Question: which of 12 crystals that contain magnesium has a Debye temperature of 622.1 K, within 8.0 K? We calculate the Debye temperature one candidate at a time, using rigid-ion Morse in LAMMPS 22 Jul 2025.

Known values of mean atomic mass for the candidates:

| candidate | mean atomic mass (u) |
|---|---|
| MgZn3Ge2O8 (R-3m) | 35 |
| MgZn5O6 (P31m) | 37 |
| MgNi3O4 (Pm-3m) | 33 |
| Mg4Zn3O7 (Imm2) | 29 |
| Mg4ZrTiO8 (C2/m) | 26 |
| Mg2Ge3O8 (P6_3mc) | 30 |
| MgZnGe4O10 (Amm2) | 34 |
| Mg4NiO5 (C2/m) | 24 |
| Mg2ScAl3O8 (R-3m) | 22 |
| MgZnSi2GeO8 (Cm) | 27 |
| Mg4SiGe2SnO12 (P1) | 29 |
| MgTi2NiO6 (R3) | 27 |

We pick candidates using earlier results for crystals that contain magnesium. In that group, a higher mean atomic mass mostly means a lower Debye temperature. We start with MgTi2NiO6. The result is 655.2 K. The result is above the target. The next candidate should have a higher mean atomic mass. We take Mg4Zn3O7, whose mean atomic mass is 29 u, and get 711.3 K. The rule of thumb fails for Mg4Zn3O7. Its result moved away from the target, so the mean atomic mass is not the whole story. Since the value is too high, we look for a higher mean atomic mass. MgNi3O4 has 33 u. It gives 683.9 K. This is too high. So we pick a crystal with a higher mean atomic mass: MgZn3Ge2O8, at 35 u. It gives 604.4 K. From a linear estimate, the target sits at a mean atomic mass of about 35 u. MgZnGe4O10 (34 u) is the closest candidate left. We get 619.5 K. This crystal matches the target within the tolerance. The search is done.